# Finding a crystal of the required volume per atom among crystals that contain aluminium

Which of these 13 crystals that contain aluminium comes to a volume per atom of 23.23 Å³ within 0.60 Å³? Candidates are taken one at a time, with PET-OMAD-S calculations in UPET 0.3.1.

Each candidate's mean atomic mass is already on hand and is given in the table below.

```
candidate           mean atomic mass (u)
Ga3AlAs4 (Pmm2)                    66.98
AlIn3Sb2N2 (Pmm2)                  80.37
Al4As2PN (R3m)                     37.84
Al2InBSb4 (Pmm2)                   83.33
GaAlN2 (Pca2_1)                    31.18
AlGa2N3 (P3m1)                     34.74
Y3Al2GaIn2N8 (Cm)                  45.76
GaAlSb2 (R3m)                      85.06
AlSb (NiAs type)                   74.37
Al2GaInP4 (P-42m)                  45.30
ZrAlCu (Imma)                      60.58
AlGa2InAs4 (R3m)                   72.62
AlTlPt4P3I3 (P3m1)                123.78
```

Among crystals that contain aluminium, a higher mean atomic mass has mostly gone with a larger volume per atom in earlier results. The search uses this as a guide. A first run on AlGa2N3 returns a volume per atom of 11.08 Å³. Since that is too low, Al2InBSb4 is run next for its higher mean atomic mass (83.33 u). It gives 26.98 Å³. A straight line through the last two results puts the target at a mean atomic mass of about 71.87 u. Of those left, AlGa2InAs4 (72.62 u) is nearest, and it gives 24.11 Å³. By a linear estimate the target sits at a mean atomic mass of about 69.34 u, so the next candidate is Ga3AlAs4, with 66.98 u, the nearest of those left. Result: 22.78 Å³. This crystal is the one sought, and the search ends.